The task is to find which of 11 crystals that contain arsenic has a formation energy of -0.318 eV/atom, within 0.010 eV/atom. The formation energy is calculated for one candidate at a time, with PBE in Quantum ESPRESSO 7.5.

Each candidate's mean atomic mass is known already. These values are listed below.

| candidate | structure | mean atomic mass (u) |
|---|---|---|
| AlIn2As3 | P-3m1 | 80.2 |
| Ga4In4Sb3As3P2 | C2 | 86.9 |
| AlIn5SbAs4P | Pm | 87.8 |
| Al3InSbAs3 | R3m | 67.8 |
| BaCo2SbAsO8 | R3 | 44.6 |
| AlGa5As5P | Pm | 65.1 |
| Ga6InSb4As3 | R3m | 88.9 |
| Al7Sb3As4 | R3m | 61.0 |
| LiInAsCl | P-6m2 | 58.0 |
| AlGa3As2P2 | Fmm2 | 56.0 |
| Al3Ga3As4P2 | Pmn2_1 | 54.3 |

To decide which candidate to try, we rely on earlier results for crystals that contain arsenic, in which those with a higher mean atomic mass mostly also have a higher formation energy.

AlIn5SbAs4P is calculated first, and its formation energy is -0.230 eV/atom. The value is too high. A lower mean atomic mass should help, so we take Ga4In4Sb3As3P2, whose mean atomic mass is 86.9 u, and obtain -0.194 eV/atom. With Ga4In4Sb3As3P2, the value moved away from the target instead of towards it, which shows that the mean atomic mass is not the only factor. We continue the search. Since the result is above the target, we turn to a crystal with a lower mean atomic mass, namely AlIn2As3 (80.2 u). It gives -0.089 eV/atom. Contrary to the rule of thumb, AlIn2As3 takes us further from the target. The mean atomic mass evidently does not decide everything, and we go on from here. Since the result is above the target, we turn to a crystal with a lower mean atomic mass, namely Al3InSbAs3 (67.8 u). It gives -0.317 eV/atom. We have therefore found the crystal in question and can stop here.